The question is at which biaxial strain in the (001) plane the mean nearest-neighbour distance of CaZn4Cu (Cmmm) reaches 2.6199 Å, within 0.0005 Å. Calculations with PBEsol in VASP answer it. Only the settings -0.75, 0, +0.75 and +1.5 % are available for runs.

At 0 % the result is 2.6164 Å.

It is known that stretching a crystal usually moves its atoms apart. The value reached so far is too low. The next run therefore uses +0.75 %. Its result is 2.6200 Å.

The tolerance is met. The search is complete after two runs.

Interpolating between the runs gives about +0.729 % for exactly 2.6199 Å.